**Selection among arsenic-doped crystals that contain carbon by substitution energy**

Calculations with PBEsol in the unnamed code are carried out on 11 arsenic-doped crystals that contain carbon, one at a time, to find one with a substitution energy of 1.92 eV, within 0.10 eV.

Earlier calculations provide the distance to the site's neighbours for every candidate, as summarised in the following table.

```
candidate,crystal structure,defect,mean distance to neighbours (Å)
CN,Pnnm,"As-doped, cell of 32 atoms",1.819
Sc4C3,I-43d,"As-doped, cell of 28 atoms",2.502
ZrSiC2,P3m1,"As-doped, cell of 48 atoms",2.289
ZnCN2,I-42d,"As-doped, cell of 32 atoms",1.793
Si2Ge2SnC,P3m1,"As-doped, −2% biaxial strain in the (0001) plane, cell of 24 atoms",2.368
TiSiC2,P3m1,"As-doped, cell of 48 atoms",2.299
Ti3C2F,P-4m2,"As-doped, cell of 24 atoms",2.450
CsAgC2,P4_2/mmc,"As-doped, cell of 32 atoms",1.734
Si2GeC,P3m1,"As-doped, cell of 36 atoms",2.324
Nb2WSi3C6,P3m1,"As-doped, cell of 48 atoms",2.232
Si3GeC2,Cmc2_1,"As-doped, cell of 24 atoms",2.346
```

The selection of candidates is guided by earlier results for arsenic-doped crystals that contain carbon, in which a larger distance to the site's neighbours mostly goes with a lower substitution energy. The search begins with As-doped Si2Ge2SnC. Its substitution energy is calculated to be 0.32 eV. This is too low, so a crystal with a smaller distance to the site's neighbours is chosen next: As-doped ZrSiC2, with a distance to the site's neighbours of 2.289 Å. It gives 0.37 eV. As the result is too low, a candidate with a smaller distance to the site's neighbours is taken next. For As-doped Nb2WSi3C6 (2.232 Å), the calculation gives 1.92 eV. This crystal is therefore the one sought, and the search ends after three runs.